## Searching crystals of space group R3 that contain oxygen for a chosen formation energy

Among 10 crystals of space group R3 that contain oxygen, which one has a formation energy of -2.1563 eV/atom (within 0.0300 eV/atom)? We compute candidates singly with PW91 in SIESTA.

Earlier calculations supply the volume per atom for all candidates. We list them in the table below.

<table>
<tr><th>candidate</th><th>volume per atom (Å³)</th></tr>
<tr><td>AlGa3O6</td><td>9.793</td></tr>
<tr><td>Li2TiWO6</td><td>10.890</td></tr>
<tr><td>TiAlBi2O6</td><td>12.037</td></tr>
<tr><td>Na2TaNbO6</td><td>12.271</td></tr>
<tr><td>TaNbAg2O6</td><td>12.506</td></tr>
<tr><td>Sc3AlO6</td><td>11.011</td></tr>
<tr><td>V3InO6</td><td>22.533</td></tr>
<tr><td>ScAlBi2O6</td><td>12.709</td></tr>
<tr><td>V3GaO6</td><td>20.465</td></tr>
<tr><td>V3AlO6</td><td>19.601</td></tr>
</table>

To choose candidates, we use a trend from earlier results: among crystals of space group R3 that contain oxygen, a larger volume per atom mostly comes with a higher formation energy.

We start with V3InO6, which gives -1.9252 eV/atom.

Too high, so we turn to a smaller volume per atom and pick V3GaO6 (20.465 Å³). The result is -1.9742 eV/atom.

Fitting a straight line to the last two results places the target at a volume per atom of about 12.780 Å³. ScAlBi2O6, at 12.709 Å³, is the closest of those left, and its result is -2.2774 eV/atom.

The result falls short of the target. Next comes V3AlO6, whose volume per atom is larger at 19.601 Å³, and it yields -2.1410 eV/atom.

This meets the target -2.1563 eV/atom, so this crystal is the one we look for. The search ends after four runs.